Adjusting pressure to reach a set lattice parameter a for SiC (P6_3mc)

For SiC (P6_3mc), the pressure that gives a lattice parameter a of 3.035 Å, within 0.003 Å, is sought here with PBE+D3(BJ) in GPAW. Calculations can be carried out only at the following settings: 0, 5, 10 and 15 GPa.

At 0 GPa, the first run gives 3.077 Å. So far the result is too high, and pressure usually shortens the lattice parameters. This points to 5 GPa as the next setting, which yields 3.055 Å. A straight line through the last two runs reaches the target at about 9.5 GPa. The nearest available setting is 10 GPa, which gives 3.035 Å. The search is complete, since this value is within the tolerance.